The aim is to find, among 13 sheets that contain iodine, one with an energy above the bulk of 0.21 J/m², within 0.01 J/m². Candidates are calculated one at a time with PET-OMat-S+D3(BJ) in UPET. The table below lists the mean nearest-neighbour distance of each candidate, taken from earlier calculations.

```
candidate           form  mean nearest-neighbour distance (Å)
HfIN            3 layers                                2.440
LaIO            2 layers                                2.749
BiSbI6          2 layers                                3.041
BiSbSe2I2   single layer                                2.914
SbI3            2 layers                                3.022
CuAgI2          2 layers                                2.707
NiICl           3 layers                                2.525
Sb2IBrO2        2 layers                                2.584
BiSbS2I2        2 layers                                2.764
Hg3AsSe3SI      2 layers                                2.529
CaPb3I8     single layer                                3.182
ThTe2I2     single layer                                2.995
SnPbI4          2 layers                                3.200
```

The choice is guided by earlier results for sheets that contain iodine: those with a larger mean nearest-neighbour distance mostly have a lower energy above the bulk.

For the first candidate, BiSbSe2I2, the result is 0.35 J/m². Since the result is too high, SnPbI4 is chosen for its larger mean nearest-neighbour distance (3.200 Å). It gives 0.19 J/m². Drawing a straight line through the last two results points to a mean nearest-neighbour distance of about 3.164 Å. CaPb3I8, with 3.182 Å, is nearest among those left and gives 0.19 J/m². Too low. Next comes BiSbI6, whose mean nearest-neighbour distance is smaller at 3.041 Å, and it gives 0.21 J/m². This matches the target of 0.21 J/m² within the tolerance, and after four runs the crystal sought has been found.